Target mean nearest-neighbour distance in crystals that contain lanthanum

This search looks for a mean nearest-neighbour distance of 2.603 Å, within 0.020 Å, among 12 crystals that contain lanthanum. Each candidate is calculated in turn, using PBEsol in VASP 6.6.1. For all candidates, the mean atomic mass is known in advance:

```
candidate  structure  mean atomic mass (u)
La2GePbO6     P4/mmm                  65.4
LaRuSi3         I4mm                  64.8
LaFe2P2       I4/mmm                  62.5
LaYScTl9        P3m1                 176.0
LaScO3        I4/mcm                  46.4
LaTaSn2O6      Fm-3m                  65.3
LaY2TiO6        P3m1                  46.1
LaTiCoAu        Amm2                 110.7
KLaNb2O6      P4/mmm                  46.0
LaLuMgSe4       I4mm                  93.4
LaInSe3         Pnma                  98.1
LaTaO4          C2/c                  64.0
```

The search relies on a rule for crystals that contain lanthanum. From earlier results, those with a higher mean atomic mass mostly show a larger mean nearest-neighbour distance.

We start with LaScO3. It gives 2.138 Å.

The result is below the target. Next is LaInSe3, whose mean atomic mass is higher, at 98.1 u. It gives 2.754 Å.

Linear estimate: a mean atomic mass of about 85.4 u. Nearest remaining candidate: LaLuMgSe4 (93.4 u). Result: 2.601 Å.

This is the crystal the search looked for.